The aim here is to find the biaxial strain in the (100) plane at which CoNi3Pt2 (Cm) has a volume per atom of 11.953 Å³, within 0.009 Å³. The volume per atom was calculated with EAM in LAMMPS 22 Jul 2025. Only the settings 0, +0.8, +1.6 and +2.4 % are accessible in these calculations.

The first run, at 0 %, gives 11.929 Å³. Our value is too low. We know that stretching a crystal usually gives it more volume, so the next setting to try is +1.6 %, and it yields 12.009 Å³. Fitting a straight line to the last two points gives an estimate of about +0.48 %. The next run is at the nearest available setting, +0.8 %, and gives 11.972 Å³. The target of 11.953 Å³ lies between the results for the neighbouring settings 0 % and +0.8 %, but neither result is within the tolerance. The closest is +0.8 %, with 11.972 Å³. A straight line between the two results reaches the target at about +0.45 %.

For reference, every run discussed so far is collected in the following table in the order it was made.

| strain (%) | volume per atom (Å³) |
|---|---|
| 0 | 11.929 |
| 1.6 | 12.009 |
| 0.8 | 11.972 |